This brief searches 8 crystals of space group Cm that contain phosphorus for a minimum optical phonon frequency of 50 cm⁻¹ within 1 cm⁻¹. Candidates are calculated one by one with PBEsol in GPAW.

The table sets out the bulk modulus of every candidate, as known from earlier calculations.

| candidate | bulk modulus (GPa) |
|---|---|
| AlIn2Sb2P | 54 |
| Al2InBiP2 | 64 |
| In4SbAsP2 | 55 |
| In6AsP5 | 66 |
| In3SbAsP | 55 |
| Al6As5P | 75 |
| Al2InAsP2 | 76 |
| Al2InSbP2 | 68 |

Earlier results suggest that, within crystals of space group Cm that contain phosphorus, the minimum optical phonon frequency is mostly higher where the bulk modulus is higher. This informs the next choice. The first candidate is In3SbAsP, with a minimum optical phonon frequency of 44 cm⁻¹. The last result is too low, so a crystal with a higher bulk modulus comes next: Al2InBiP2, at 64 GPa. It gives 50 cm⁻¹. That matches the target of 50 cm⁻¹ within the tolerance, so this is the crystal looked for, found after two runs.